The aim here is to find the strain along [100] under uniaxial stress at which AlGaO3 (C2/m) has a volume per atom of 10.138 Å³, give or take 0.007 Å³. Each run uses CHGNet 0.3.0+D3(BJ) in the chgnet package. For this, the options are -1.6, -0.8, 0, +0.8 and +1.6 %, with nothing outside that list.

Run one is at +1.6 % and comes out at 10.264 Å³. +0.8 % comes next, because the value is too high and stretching a crystal usually gives it more volume. This run gives 10.230 Å³.

A straight line through the last two runs reaches the target at about -1.36 %. The nearest available setting is -1.6 %, which gives 10.133 Å³. Close enough to 10.138 Å³, so no further runs are needed.

All of the runs above appear in the following table, in order of execution.

```
strain (%)  volume per atom (Å³)
1.6                       10.264
0.8                       10.230
-1.6                      10.133
```